## Volume per atom of GaInAsN (R3m) as a function of strain along [0001] under uniaxial stress

This section searches for the strain along [0001] under uniaxial stress that gives GaInAsN (R3m) a volume per atom of 19.580 Å³, with a tolerance of 0.020 Å³. All runs use PBE, as implemented in VASP 6.6.1. The available settings are limited to -2, -1, 0, +1 and +2 %.

The first run, at 0 %, gives 19.683 Å³.

So far the value is too high. The next setting, −1 %, is chosen on the side indicated by the fact that stretching a crystal usually gives it more volume, and it gives 19.572 Å³.

This run is within the tolerance, and the search concludes after two runs.

Interpolation between the runs places exactly 19.580 Å³ at about −0.93 %.